Which of 11 crystals that contain niobium has a volume per atom of 27.38 Å³, within 0.50 Å³? The candidates were calculated one at a time with rVV10 in VASP 6.6.1 to answer this. The candidates are listed below together with their mean atomic mass, known in advance.

| candidate | mean atomic mass (u) |
|---|---|
| NbRu3 (Cu3Au type) | 99 |
| NbMoTeSe3 (P3m1) | 92 |
| ZrNbTe2S2 (P-6m2) | 84 |
| Nb3MoS8 (Imm2) | 53 |
| NbRuS4 (P-6m2) | 54 |
| TiNbSe2S2 (P-3m1) | 60 |
| Nb3Co3Si2Ge (P-6) | 65 |
| ZrNbN2 (P4/mmm) | 53 |
| NbC (rock salt) | 52 |
| NbS2 (CdI2 type) | 52 |
| NbMoTe4 (P-6m2) | 117 |

The choice of candidates was guided by a trend seen earlier for crystals that contain niobium: where the mean atomic mass is higher, the volume per atom is mostly larger as well.

Starting with NbMoTeSe3, the calculation yields 23.49 Å³. As the result falls short of the target, NbMoTe4, with a higher mean atomic mass of 117 u, is calculated next and gives 27.39 Å³. That matches 27.38 Å³ within the tolerance, so this crystal is the one being looked for.